The question is which of 9 films with (10-10) faces that contain gold has a density of states near the Fermi level of 0.401 states/eV per atom, to within 0.008 states/eV per atom. To answer it, we calculate the density of states near the Fermi level candidate by candidate, using PBEsol in the unnamed plane-wave code. Each candidate's mean nearest-neighbour distance is known from earlier calculations, as shown in this table:

<table>
<tr><th>candidate</th><th>crystal structure</th><th>film</th><th>mean nearest-neighbour distance (Å)</th></tr>
<tr><td>CuAu5Sn6(10-10)</td><td>P-3m1</td><td>11.2 Å</td><td>2.719</td></tr>
<tr><td>Cr2Ag3AuO4(10-10)</td><td>–</td><td>10 Å, Au at the surface</td><td>2.038</td></tr>
<tr><td>CuAu2Sn3(10-10)</td><td>P-3m1</td><td>7.4 Å</td><td>2.663</td></tr>
<tr><td>CuAuSn2(10-10)</td><td>P-3m1</td><td>7.3 Å</td><td>2.628</td></tr>
<tr><td>Zn3Ga3Au2Hg(10-10)</td><td>–</td><td>12 Å, Hg at the surface</td><td>2.660</td></tr>
<tr><td>CoCu2Au3Sn6(10-10)</td><td>P-3m1</td><td>3.6 Å</td><td>2.624</td></tr>
<tr><td>Zn3Ga3CuAu2(10-10)</td><td>–</td><td>12 Å, Cu at the surface</td><td>2.555</td></tr>
<tr><td>CuAuSnSb(10-10)</td><td>–</td><td>7 Å, Sb at the surface</td><td>2.615</td></tr>
<tr><td>CuAuGeSn(10-10)</td><td>–</td><td>7 Å, Ge at the surface</td><td>2.562</td></tr>
</table>

To choose well, we use what earlier results show for films with (10-10) faces that contain gold, namely that a larger mean nearest-neighbour distance mostly comes with a higher density of states near the Fermi level. The first candidate is CuAu5Sn6(10-10), which gives 0.498 states/eV per atom. The value is above the target. We move to a smaller mean nearest-neighbour distance and pick Zn3Ga3CuAu2(10-10), with 2.555 Å, which gives 0.379 states/eV per atom. Following a straight line through the two latest results, we want a mean nearest-neighbour distance near 2.585 Å. CuAuGeSn(10-10), with 2.562 Å, is the closest one left. It gives 0.419 states/eV per atom. This search ends without finding the crystal we wanted. According to the results so far and the rule we used to choose candidates, its mean nearest-neighbour distance should lie between 2.555 Å and 2.562 Å. None of the untried candidates has a mean nearest-neighbour distance in that range. Over all three runs, the closest result was the one for CuAuGeSn(10-10), at 0.419 states/eV per atom.